Among 12 crystals that contain ruthenium, we look for a density of states near the Fermi level of 0.802 states/eV per atom, to within 0.030 states/eV per atom, running PBEsol in VASP for one candidate after another. Prior to these calculations, PBE was used to relax the structures.

The table below lists the mean atomic mass of each candidate, which is already known.

| candidate | structure | mean atomic mass (u) |
|---|---|---|
| ZrNb2Ru2N5 | Imm2 | 55 |
| TiRu2BiO6 | R3 | 55 |
| Zr2VRu3Si3 | Amm2 | 69 |
| Pt2Ru3 | I4/mmm | 139 |
| Sc2RuBiO6 | R3 | 50 |
| NiPd2RuGe2 | P-4m2 | 86 |
| Sr2ZrRuO6 | P4/mmm | 46 |
| Sr2RuSnO6 | C2/m | 49 |
| Al2CuRu | P4/mmm | 55 |
| RuBiO3 | R3m | 72 |
| CoPdPtRu | Pmmm | 115 |
| Sr2HfRuO6 | P4/mmm | 55 |

Among crystals that contain ruthenium, earlier results show that a higher mean atomic mass mostly goes with a higher density of states near the Fermi level, and the choice follows this.

The first candidate is RuBiO3, and its density of states near the Fermi level comes out as 0.668 states/eV per atom.

Too low. Turning to a higher mean atomic mass, the next candidate is NiPd2RuGe2 (86 u), which gives 0.790 states/eV per atom.

With a result matching 0.802 states/eV per atom, this crystal is the one looked for. It took two runs.